### On the pressure needed for a given lattice parameter a in BaTe (rock salt)

Which pressure gives BaTe (rock salt) a lattice parameter a of 6.9449 Å, within 0.0090 Å, is determined here by calculations with PBEsol in Quantum ESPRESSO 7.5. Runs could be performed at 0, 1, 2 and 3 GPa and at no other settings.

The first run, at 2 GPa, gives 6.8229 Å.

The value so far was too low. Since pressure usually shortens the lattice parameters, the next run moved to 1 GPa, which gave 6.8821 Å.

The last two runs, joined by a straight line, point to about −0.1 GPa. The closest available setting, 0 GPa, gives 6.9490 Å.

So 0 GPa is the answer, with a value of 6.9490 Å, found after three runs.